We have 13 crystals that contain vanadium and want the one whose volume per atom is 12.024 Å³, give or take 0.300 Å³. Using PET-MAD-S 1.6 in UPET 0.3.1, we compute the volume per atom candidate by candidate. The mean atomic mass is already known for every candidate, as listed below.

| candidate | mean atomic mass (u) |
|---|---|
| Ta2VC3 (Immm) | 74.81 |
| Ta3VO10 (P-4) | 53.84 |
| V4Ag5 (I4/mmm) | 82.57 |
| V3WC4 (P-3m1) | 48.09 |
| Ta2V (I4/mmm) | 137.61 |
| TiVCo2Si2 (Pmn2_1) | 45.47 |
| LaYV2O8 (I-4m2) | 38.14 |
| VCoSi (Pnma) | 45.99 |
| VWPC (R3m) | 69.44 |
| Zr6VTe2 (P-62m) | 94.83 |
| Ti2VC2N (I4mm) | 30.78 |
| TaVSi2 (R-3m) | 72.02 |
| Na3VO4 (I-42m) | 22.99 |

The choice is guided by earlier results for crystals that contain vanadium, in which those with a higher mean atomic mass mostly have a larger volume per atom. Starting with TaVSi2, we get 15.540 Å³. The value is too high. Going to a lower mean atomic mass, the next candidate is TiVCo2Si2 at 45.47 u, giving 12.223 Å³. This is the crystal we were looking for, found after two runs.